## Finding the biaxial strain in the (010) plane that gives Al8Cu3Ir (C222) a chosen volume per atom

The task is to find the biaxial strain in the (010) plane at which Al8Cu3Ir (C222) has a volume per atom of 14.97 Å³, within 0.04 Å³, using PET-OMAD-S in UPET. Calculations are available only at -3, -1.5, 0, +1.5 and +3 %.

A first run at 0 % yields 14.76 Å³. The value so far is too low. Since stretching a crystal usually gives it more volume, the next setting is +3 %, which gives 15.15 Å³.

By a straight line through the last two points the target lies at about +1.6 %. The run at +1.5 %, nearest to it, gives 14.96 Å³. This meets the target of 14.97 Å³ within the tolerance after three runs.